Which of 9 crystals of space group C2/m that contain gold has a bulk modulus of 105.07 GPa, within 4.00 GPa? We calculate the bulk modulus for one candidate at a time, with PET-MAD-S 1.6 in UPET.

Here is the volume per atom of each candidate, as known from earlier calculations.

| candidate | volume per atom (Å³) |
|---|---|
| K4AgAuSb2 | 34.020 |
| Na4AuBiS4 | 24.465 |
| Zr2Hf2CuAu | 19.868 |
| Na6LiAuS4 | 22.749 |
| CuAu2Pt3 | 15.431 |
| Cu5AuSn6 | 19.406 |
| CuAu2Sn3 | 21.517 |
| LuZrAu4 | 19.248 |
| Au3PdSn2 | 20.445 |

Earlier results for crystals of space group C2/m that contain gold show that those with a larger volume per atom mostly have a lower bulk modulus. We use this to guide the choice.

We start with CuAu2Pt3. The result is 188.37 GPa.

The result lies above the target. The next candidate needs a larger volume per atom. We take Na6LiAuS4 (22.749 Å³) and get 29.66 GPa.

The last two results give a linear estimate: a volume per atom of about 19.272 Å³. We take LuZrAu4, at 19.248 Å³, as the nearest remaining candidate. It gives 119.43 GPa.

A straight line through the last two results puts the target at a volume per atom of about 19.808 Å³. Zr2Hf2CuAu comes nearest among those left, with 19.868 Å³. It gives 106.39 GPa.

This crystal meets the target. No further calculation is needed.